At which biaxial strain in the (001) plane does the mean nearest-neighbour distance of CeO2 (fluorite) reach 2.3413 Å, within 0.0020 Å? Calculations with r2SCAN in VASP 6.6.1 answer this. The available settings are limited to -2, -1, 0, +1 and +2 %.

At 0 % the result is 2.3534 Å. The value so far is too high. Since stretching a crystal usually moves its atoms apart, the next run uses -2 %, which gives 2.3320 Å.

By a straight line through the last two runs, the target lies near -1.1 %. At -1 %, the nearest available setting, the result is 2.3426 Å. This meets the target within the tolerance. The search ends after three runs.